I searched 10 crystals that contain calcium for a band gap of 1.596 eV, allowing 0.100 eV either way, calculating one candidate at a time with SCAN in GPAW.

Each candidate's mean nearest-neighbour distance is known from earlier calculations and is given in the following table.

| candidate | mean nearest-neighbour distance (Å) |
|---|---|
| CaGa2 (cubic Laves) | 2.9444 |
| CaIn2 (cubic Laves) | 3.2077 |
| Ca2SeS (P4/mmm) | 2.9071 |
| CaCdAsI (P-6m2) | 2.9180 |
| Cs2CaZnBr6 (Fm-3m) | 2.8975 |
| CaPb (P4/mmm) | 3.3710 |
| CaTaNO2 (P4/mmm) | 2.1522 |
| CaLiH3 (cubic perovskite) | 1.9524 |
| Ca2Si (antifluorite) | 3.0963 |
| CaLiAs (P-6m2) | 2.7070 |

The choice of candidates follows earlier results for crystals that contain calcium: there, those whose mean nearest-neighbour distance is larger mostly have a band gap that is smaller.

The first candidate was CaIn2. Its band gap came out as 0.000 eV.

To bring the value up, I turned to a crystal with a smaller mean nearest-neighbour distance. That was CaLiAs, at 2.7070 Å, which gave 0.623 eV.

Following a straight line through the last two results leads to a mean nearest-neighbour distance of about 1.9250 Å. I ran CaLiH3, the nearest remaining candidate at 1.9524 Å, and obtained 1.782 eV.

A straight line through the last two results puts the target at a mean nearest-neighbour distance of about 2.0735 Å. Of the candidates left, CaTaNO2 comes nearest with 2.1522 Å, and it gave 0.781 eV.

The search ended with no crystal found. From the rule I followed and the values collected so far, I expected the mean nearest-neighbour distance of the wanted crystal to fall between 1.9524 Å and 2.1522 Å. No candidate left untried has a mean nearest-neighbour distance in that interval. Of the crystals I did compute, CaLiH3 came closest, with 1.782 eV.